Sought here is the biaxial strain in the (0001) plane that gives MgHgS2 (R3m) a maximum zone-centre phonon frequency without LO shift of 340 cm⁻¹ within 1 cm⁻¹. The values come from r2SCAN in VASP. Sampling is restricted to -3, -1.5, 0, +1.5 and +3 %, with nothing in between.

The search begins at 0 %, with a result of 333 cm⁻¹. With the value below target and no direction yet known, a run at +1.5 % follows and yields 328 cm⁻¹.

Following a straight line through the last two runs leads to about −2.1 %. At −1.5 %, nearest to that, the result is 340 cm⁻¹. This falls within the tolerance, so the search for 340 cm⁻¹ ends with three runs.